# Which pressure gives the wanted lattice parameter a for CaS (rock salt)

This search looks for the pressure that gives CaS (rock salt) a lattice parameter a of 5.546 Å. The tolerance is 0.004 Å. Each run uses PBEsol+D3 in SIESTA. Only 0, 1, 2 and 3 GPa can be used. Other settings are not available for runs.

A first calculation at 3 GPa gives 5.523 Å. So far the result is too low. Since pressure usually shortens the lattice parameters, the search moves to 2 GPa. That run gives 5.548 Å. This lies within the tolerance. The search took two runs.